This part records a search among 13 point defects in crystals that contain antimony for a change in volume per atom of −0.7 %, within 0.1 %. Each candidate was calculated on its own with r2SCAN in the unnamed code.

Earlier calculations give the distance to the site's neighbours for all candidates. I list them below.

```json
[
  {"candidate": "SrZn2Sb2", "crystal structure": "P-3m1", "defect": "Ge-doped, cell of 30 atoms", "mean distance to neighbours (Å)": 2.52},
  {"candidate": "Ga4SnSb2Se", "crystal structure": "I-42m", "defect": "Te-doped, cell of 32 atoms", "mean distance to neighbours (Å)": 2.76},
  {"candidate": "In4Sb3As", "crystal structure": "P-43m", "defect": "Pb-doped, cell of 32 atoms", "mean distance to neighbours (Å)": 2.92},
  {"candidate": "GaHgSbTe", "crystal structure": "R3m", "defect": "25% Se", "mean distance to neighbours (Å)": 2.69},
  {"candidate": "Al2In2SbAs3", "crystal structure": "Pmm2", "defect": "Se-doped, cell of 32 atoms", "mean distance to neighbours (Å)": 2.67},
  {"candidate": "In6SbAs2P3", "crystal structure": "P31m", "defect": "Fe-doped, cell of 36 atoms", "mean distance to neighbours (Å)": 2.46},
  {"candidate": "TaRuSb", "crystal structure": "half-Heusler", "defect": "Mn-doped, cell of 24 atoms", "mean distance to neighbours (Å)": 2.61},
  {"candidate": "BaSrCa2Sb2O", "crystal structure": "I4mm", "defect": "N-doped, cell of 35 atoms", "mean distance to neighbours (Å)": 2.44},
  {"candidate": "K5CuSb2", "crystal structure": "R-3m", "defect": "25% Pb, +1.2% biaxial strain in the (0001) plane", "mean distance to neighbours (Å)": 2.96},
  {"candidate": "GaIn4Sb5", "crystal structure": "R3m", "defect": "5% Te", "mean distance to neighbours (Å)": 2.95},
  {"candidate": "Mg3SbAs", "crystal structure": "Pmm2", "defect": "In-doped, cell of 30 atoms", "mean distance to neighbours (Å)": 3.08},
  {"candidate": "K2GeSnSb2", "crystal structure": "P3m1", "defect": "Bi-doped, cell of 48 atoms", "mean distance to neighbours (Å)": 2.95},
  {"candidate": "InSb", "crystal structure": "wurtzite", "defect": "12.5% Cd", "mean distance to neighbours (Å)": 2.80}
]
```

I chose candidates using a trend from earlier results for point defects in crystals that contain antimony. Within this group, a larger distance to the site's neighbours is mostly accompanied by a larger change in volume per atom.

The search began with In-doped Mg3SbAs, which gave a change in volume per atom of 1.5 %. The value lies above the target, so I went on to GaHgSbTe with 25% Se, whose distance to the site's neighbours is smaller (2.69 Å). It gave −2.1 %. Following a straight line through the last two results leads to a distance to the site's neighbours of about 2.84 Å. I ran InSb with 12.5% Cd, the nearest remaining candidate at 2.80 Å, and obtained −0.6 %. That matches the target of −0.7 % within the tolerance, which makes this crystal the one sought. The search took three runs.